# Search over biaxial strain in the (11-20) plane for a target density in Hf3Mo3C2N4 (P3m1)

This entry records the search for the biaxial strain in the (11-20) plane at which the density of Hf3Mo3C2N4 (P3m1) reaches 11.01 g/cm³, within 0.02 g/cm³. Each run is a PET-MAD-S 1.6 calculation performed in UPET. Calculations are available only at the following settings: -0.75, 0, +0.75 and +1.5 %.

Starting at 0 %, the value obtained is 11.12 g/cm³.

So far the result is too high. It is known that stretching a crystal usually lowers its density. The search therefore moves to +1.5 %, which yields 10.92 g/cm³.

A linear estimate based on the last two results places the target near +0.82 %. The closest setting that can be used is +0.75 %, and it yields 11.02 g/cm³.

This value meets the target of 11.01 g/cm³ within the tolerance, which concludes the search.